Searching among crystals that contain cadmium for a crystal with a chosen band gap

The question here is which of 10 crystals that contain cadmium has a band gap of 1.7 eV, within 0.1 eV. The band gap is calculated for one candidate at a time with MS2 in VASP. Structural relaxation was carried out earlier with PBEsol, and the relaxed structures served as input for these calculations. Already known for every candidate, the mean atomic mass is given in the following table.

```
candidate,structure,mean atomic mass (u)
CdPbTe2,Cm,144
BaCd2P2,P-3m1,85
CdHgSeS,P3m1,106
CdPbTe2,P4/mmm,144
CdRe6GeC2,P4/mmm,133
ZnCd4S5,Cm,68
CaCdC2O6,R-3,27
ZnCd2SeS2,I-4m2,72
Zn4CdAu2Pt,R-3m,120
CdPbTe2,Fd-3m,144
```

Since, among crystals that contain cadmium, the band gap has mostly been smaller where the mean atomic mass is higher, the workflow takes this into account when choosing the next candidate.

The first candidate is ZnCd2SeS2, whose band gap comes out as 1.4 eV. With the last result too low, ZnCd4S5 is chosen next for its lower mean atomic mass of 68 u. Its calculation gives 1.6 eV. With this value the crystal meets the requirement, and no further candidates need to be calculated.